### Hf3NbN4 (C2/m): adjusting biaxial strain in the (010) plane to obtain a required volume per atom

At which biaxial strain in the (010) plane does the volume per atom of Hf3NbN4 (C2/m) reach 11.52 Å³, within 0.03 Å³? This is determined here through PBEsol calculations in Quantum ESPRESSO. Results can be obtained at -2.4, -1.2, 0, +1.2 and +2.4 %. Intermediate or additional settings are not available.

At 0 %, the initial calculation yields 11.17 Å³. At this stage the result is too low. It is known that stretching a crystal usually gives it more volume. The search therefore moves to +2.4 %, where the value is 11.53 Å³. This meets the target within the tolerance. The search concludes after two runs. Interpolation between the calculated points gives about +2.33 % for a value of exactly 11.52 Å³.